Searching crystals that contain selenium for a target mean nearest-neighbour distance

The question is which of 9 crystals that contain selenium reaches a mean nearest-neighbour distance of 2.52 Å, with a tolerance of 0.01 Å. HSE06 calculations in the unnamed plane-wave code test one candidate at a time.

Known for all candidates is the mean atomic mass, listed here:

```
candidate       structure  mean atomic mass (u)
ZnCd2Se3       I2_12_12_1                  87.9
HgSe            rock salt                 139.8
AlAuSe2             I-42d                  95.5
In4Cu4Te3SeS4          P1                  81.5
ZnHgSe2            Pna2_1                 106.0
GeSeS              P4/mbm                  61.2
ZnAg2SnSe3S            Cm                  83.6
Zn5Te2Se3             R3m                  81.9
Ga3AuAs2Se2         P-4m2                  89.2
```

The choice rests on earlier results for crystals that contain selenium, in which a higher mean atomic mass mostly comes with a larger mean nearest-neighbour distance.

First up is ZnAg2SnSe3S, with a result of 2.47 Å.

The result is too low. Next is Ga3AuAs2Se2, whose mean atomic mass is higher at 89.2 u, and it gives 2.47 Å.

Since the value is too low, AlAuSe2 follows, with its higher mean atomic mass of 95.5 u. The result is 2.46 Å.

AlAuSe2 goes the wrong way, which shows that mean atomic mass is not all that matters. The search continues from here. Since the value is too low, ZnHgSe2 follows, with its higher mean atomic mass of 106.0 u. The result is 2.52 Å.

Its result matches the target of 2.52 Å within the tolerance, and the search stops after four runs.